### Setting the minimum direct gap of Mo2Te3Se (P-6m2) through the choice of biaxial strain in the (0001) plane

Find the biaxial strain in the (0001) plane for which the minimum direct gap of Mo2Te3Se (P-6m2) is 0.600 eV, to within 0.009 eV. The minimum direct gap comes from GLLB-SC calculations in GPAW 26.7.0. Before these calculations, the structures had been relaxed with rev-vdW-DF2. The available settings are -1, 0, +0.5 and +1 %. There are no runs at any other setting.

First run, at 0 %: 0.705 eV. That is too high, and one run does not tell us which way to go. So a second run at +1 %: it gives 0.596 eV. Inside the tolerance. The search finishes after two runs.